# Strain along [001] under uniaxial stress and the density of Ir2RuW (Pmm2)

This section determines the strain along [001] under uniaxial stress at which the density of Ir2RuW (Pmm2) reaches 18.935 g/cm³, within 0.005 g/cm³. The question is answered by calculations with CHGNet 0.3.0 in the chgnet package. For this purpose, computations are limited to the values -1, 0, +1 and +2 %.

The first run, at 0 %, gives 18.901 g/cm³.

The result so far is too low. The relation that stretching a crystal usually lowers its density determines the side on which the search continues, and the calculation at -1 % yields 18.936 g/cm³.

With this result the target of 18.935 g/cm³ is met within the tolerance, and the search is complete.